# Finding a crystal with a chosen longitudinal speed of sound among crystals that contain selenium

Among 12 crystals that contain selenium, we want the one that reaches a longitudinal speed of sound of 4.5 km/s, within 0.1 km/s. We compute the longitudinal speed of sound with MACE-MPA-0+D3(BJ) in MACE, one crystal after another.

We already know the mean atomic mass of every candidate, so we list it here:

| candidate | mean atomic mass (u) |
|---|---|
| SrMnSeO6 (P312) | 35.28 |
| ZnSe3C (R-3c) | 62.86 |
| Hg7Te5Se2 (Cm) | 157.15 |
| TiPbSeO2 (P4/mmm) | 73.21 |
| Li4Ga3InSe8 (R3m) | 61.47 |
| Cd4Te2SeS (Cm) | 101.98 |
| AlInSe3 (R32) | 75.74 |
| TiPtSe2S2 (P2/m) | 77.50 |
| Mg3ZnSe4 (P3m1) | 56.77 |
| HgCdSe2 (Cm) | 117.74 |
| AlGaCu2Te2Se2 (C2) | 79.62 |
| Zn2Cd2TeSe3 (Fmm2) | 90.01 |

For crystals that contain selenium, earlier results tell us something useful: when the mean atomic mass is higher, the longitudinal speed of sound is mostly lower. So we let the mean atomic mass steer the search. Our first calculation, for ZnSe3C, gives a longitudinal speed of sound of 3.7 km/s. That is too low, so we pick a crystal with a lower mean atomic mass: SrMnSeO6, at 35.28 u, which gives 6.1 km/s. The linear estimate from our last two results points to a mean atomic mass of about 53.67 u. We take Mg3ZnSe4, nearest at 56.77 u, and get 4.5 km/s. So this is the crystal we are looking for, and we stop after three runs.